The question was at which share of Ni replaced by Pt the maximum lasting d-shell moment of CoNi3 (Cu3Au type) would be 1.65 μB, with a tolerance of 0.02 μB. It was answered by runs with PBEsol+DMFT in w2dynamics 1.1.5 on the bands of Quantum ESPRESSO 7.5. Structural relaxation had been carried out earlier with a different method, r2SCAN. The calculations assume a paramagnet at 600 K. Only the settings 0, 16.7, 66.7, 83.3 and 100 % were open to calculation.

The search began at 66.7 %, where the calculation gave 1.59 μB.

The result fell short of the target, but one run alone did not indicate the direction. A second run at 16.7 % gave 1.43 μB.

A linear estimate from the last two runs gave about 85 %, and the calculation was therefore made at 83.3 %, the nearest setting, yielding 1.65 μB.

This met the tolerance, and the search stopped after three runs.